The aim is to find the pressure at which Ge3SnSe2S2 (Imm2) has a band gap of 0.31 eV, to within 0.01 eV. Calculations were carried out with PBE in CP2K. Results can be obtained at 0, 0.5, 1 and 2 GPa, but not at intermediate or further settings.

A first calculation at 0 GPa gives a value of 0.42 eV. With the first run at the outermost setting and its value too high, only settings on the opposite side are left to consider. The next run, at 1 GPa, gives 0.37 eV.

A linear estimate from the last two results places the target near 2.20 GPa, so the next run is made at 2 GPa, yielding 0.31 eV. The result is within the tolerance, so no further runs are needed. The search required three runs in total.